For PbS (rock salt), we want a maximum zone-centre vibration frequency of 92.4 cm⁻¹ (within 1.0 cm⁻¹) and ask which share of S replaced by Se gives it. Calculations with PBEsol in Quantum ESPRESSO 7.5 were used to find out. Our choice was restricted to the settings we could actually run, which were 0, 25, 50, 75 and 100 %.

We started at 75 % and got 97.7 cm⁻¹. Since this is too high and we do not yet know which way the value changes, we also ran 100 %, which gives 91.8 cm⁻¹. That lies within the tolerance of the target, so no more runs are needed.